# A search by band gap among crystals that contain nickel

Search among 8 crystals that contain nickel for a band gap of 0.44 eV, within 0.09 eV. Each band gap is calculated separately, with LDA+U in GPAW. The crystal structures were relaxed beforehand with a different method, r2SCAN. Candidates and their known mean atomic mass:

| candidate | structure | mean atomic mass (u) |
|---|---|---|
| Sr2NiWO6 | I4/m | 51.4 |
| LaNiO3 | cubic perovskite | 49.1 |
| NaNiO2 | C2/m | 28.4 |
| Sr2NiSeO6 | I4/m | 40.9 |
| Ba3Ta2NiO9 | P-3m1 | 65.1 |
| Sr2NiMoO6 | I4/m | 42.6 |
| Sr2NiTeO6 | I4/m | 45.8 |
| MgFe4NiO8 | R3m | 31.0 |

Among crystals that contain nickel, earlier results link the two properties. When the mean atomic mass is higher, the band gap is mostly larger. The choice follows this. First candidate: MgFe4NiO8, giving 1.20 eV. Too high. Next comes a crystal with a lower mean atomic mass, NaNiO2 (28.4 u). Result: 0.49 eV. The result is within the tolerance. The search ends with this crystal.